We look for the pressure that brings the maximum zone-centre phonon frequency without LO shift of ZrHf3O8 (Pmm2) to 714.1 cm⁻¹, within 0.5 cm⁻¹, calculating each setting with MACE-MPA-0+D3(BJ) in MACE 0.3.16. Only the settings 0, 2, 4 and 6 GPa are available, so the search is limited to these values.

We start at 0 GPa and get 703.1 cm⁻¹. The value from the first run, made at the extreme setting, is too low. With only one direction left, we take 2 GPa next. The result is 707.0 cm⁻¹. From the last two runs, a linear estimate points to 5.6 GPa. Rounding to the nearest available setting, we run at 6 GPa and obtain 713.9 cm⁻¹. That is within the tolerance, and the search ends after three runs.